## Volume per atom of CdGeH2O4 (Pm) as a function of biaxial strain in the (001) plane

Which biaxial strain in the (001) plane gives CdGeH2O4 (Pm) a volume per atom of 8.91 Å³, within 0.01 Å³? Runs with PBEsol in VASP 6.6.1 settle it. The search is limited to -1, -0.5, 0, +0.5 and +1 %, as runs at other settings are not possible.

Starting at 0 % gives 8.93 Å³.
The current value is too high. It is known that stretching a crystal usually gives it more volume. This points to −0.5 %, and the run there gives 8.87 Å³.
The search ends without a match. The target of 8.91 Å³ falls between the results for −0.5 % and 0 %, which are adjacent settings, and both miss the tolerance. 0 % comes closest at 8.93 Å³. Linear interpolation puts the target near −0.17 %.